# Locating a crystal with a set density among crystals that contain lithium

Task: find which of 16 crystals that contain lithium has a density of 5.0 g/cm³, within 0.2 g/cm³. The density is calculated for one candidate at a time with r2SCAN in VASP.

The mean atomic mass is already known for all candidates and is listed as follows.

| candidate | structure | mean atomic mass (u) |
|---|---|---|
| Li6BiSb | Pmmn | 46.55 |
| Li2MgGa | P6_3/mmc | 26.98 |
| Li6GaCu | P-6m2 | 21.86 |
| Li8PtO6 | R-3 | 23.11 |
| LiRh | WC type | 54.92 |
| Li2HgSiTe4 | I-42m | 94.12 |
| Cs2LiLaF6 | Fm-3m | 52.57 |
| LiAg2Sn | P4/mmm | 85.35 |
| LiTaO3 | P6_322 | 47.18 |
| LiAgPbN2 | P-4m2 | 70.00 |
| BaLi2 | P6/mmm | 50.40 |
| Li2AlPd | F-43m | 36.82 |
| Li3MgGa4 | P-4m2 | 40.50 |
| Li2W2O7 | P-1 | 44.87 |
| LiBi | P4/mmm | 107.96 |
| LiC | Immm | 9.48 |

For crystals that contain lithium, earlier results link a higher mean atomic mass to a mostly higher density. The next candidate is chosen on that basis. Starting with Li3MgGa4, the calculated density is 4.2 g/cm³. Too low. Moving to a higher mean atomic mass, BaLi2 (50.40 u) is calculated and yields 2.2 g/cm³. The value for BaLi2 went the wrong way, which shows that mean atomic mass is not all that counts. The search proceeds. Since the result is below target, LiAg2Sn is chosen for its higher mean atomic mass of 85.35 u. It gives 7.8 g/cm³. By a linear estimate the target corresponds to a mean atomic mass of about 67.88 u. The nearest remaining candidate, LiAgPbN2 (70.00 u), gives 7.7 g/cm³. The result is too high. Cs2LiLaF6, with a lower mean atomic mass (52.57 u), follows and gives 4.9 g/cm³. The search ends here with this crystal. Total: five runs.